Screening crystals that contain molybdenum for a chosen formation energy

The question was which of 11 crystals that contain molybdenum came to a formation energy of -1.0707 eV/atom, within 0.0800 eV/atom. Candidates were calculated one after the other with PBEsol in VASP. Known beforehand, the mean atomic mass of each candidate is listed below.

```
candidate           mean atomic mass (u)
Ta3Mo2 (I4/mmm)                    146.9
HfVMo2N4 (Pmm2)                     59.7
Ba2FeMoO6 (P4/mmm)                  52.2
MoSn3S8 (R-3m)                      59.0
CrMoSb4 (P2/m)                     105.8
Pd5Mo (P-62m)                      104.7
Sr5Mo5Si6 (Cm)                      67.9
CrW2MoO12 (Imm2)                    44.2
NbMoN2 (I4_1/amd)                   54.2
NbAl10Mo (R-3)                      38.2
CoNiMoSi6 (P3m1)                    42.5
```

Guide for the choice: in earlier results for crystals that contain molybdenum, those with a higher mean atomic mass mostly also had a higher formation energy.

Started with CrMoSb4, which gave 0.1339 eV/atom. Too high, so a crystal with a lower mean atomic mass was taken next: Ba2FeMoO6 (mean atomic mass 52.2 u). It gave -2.3526 eV/atom. The last two results, joined by a straight line, placed the target near a mean atomic mass of 79.8 u. The nearest candidate left, Sr5Mo5Si6 at 67.9 u, was run next and gave 0.0486 eV/atom. Fitting a straight line to the last two results pointed to a mean atomic mass of about 60.6 u. Next was HfVMo2N4, with 59.7 u, the nearest available. Result: -1.0212 eV/atom. The value fell within the tolerance, so the search ended with this crystal.